At which pressure does the band gap of Hf2TiMoO8 (Pmm2) come to 0.880 eV, to within 0.008 eV? Calculations with r2SCAN in GPAW 26.7.0 are used to answer this. Calculations are available only at the following settings: 0, 4, 8 and 16 GPa.

The first run, at 0 GPa, gives 1.046 eV. At the extreme setting used first, the value was too high. This leaves only the settings on one side to be tried. The run at 8 GPa gives 0.958 eV. A linear estimate based on the last two results places the target near 15.1 GPa. The closest setting that can be used is 16 GPa, and it yields 0.881 eV. The result is within the tolerance, so no further run is needed. In total, three runs were made.

A complete list of the runs, arranged in the order in which they were made, is given in the table below.

| pressure (GPa) | band gap (eV) |
|---|---|
| 0 | 1.046 |
| 8 | 0.958 |
| 16 | 0.881 |